# Strain along [0001] under uniaxial stress and the transverse strain of WMo3Te6Se2 (P3m1)

Target: a transverse strain of 0.15 % (within 0.01 %) for WMo3Te6Se2 (P3m1). The strain along [0001] under uniaxial stress is varied and each setting is calculated with rVV10 in the unnamed plane-wave code. The entries for this crystal cover -1.5, -0.75, +0.75 and +1.5 % and no other settings.

At +1.5 %, the starting point, the result is -0.12 %. So far the value is too low. It is known that a crystal that is stretched in one direction usually shrinks across it. Accordingly -0.75 % is tried next and yields 0.07 %. A linear estimate through the last two points gives about -1.70 %, so the next run is at -1.5 %. It yields 0.15 %. This satisfies the tolerance. No more settings are tried.